The task is to find the pressure at which the mean nearest-neighbour distance of Ti6Nb2Si7Ge (Pmmm) reaches 2.5868 Å, within 0.0010 Å. We answer it with PET-MAD-S 1.6 calculations in UPET. Here the available settings are 0, 2, 4 and 6 GPa, and results exist for no others.

The first run, at 0 GPa, gives 2.5913 Å. As the value we have is too high, we use the fact that pressure usually brings the atoms closer together to decide where to go next. This points to 4 GPa, for which the calculation gives 2.5781 Å.

The linear estimate from the last two runs is about 1.4 GPa, so the next run is at the nearest available setting, 2 GPa. It gives 2.5844 Å. Since no further setting lies between 0 GPa and 2 GPa, and neither of their results is within the tolerance of the target, no setting satisfies the condition. The closest is 2 GPa, which gives 2.5844 Å. Linear interpolation between the two results suggests that 2.5868 Å would be met at about 1.3 GPa.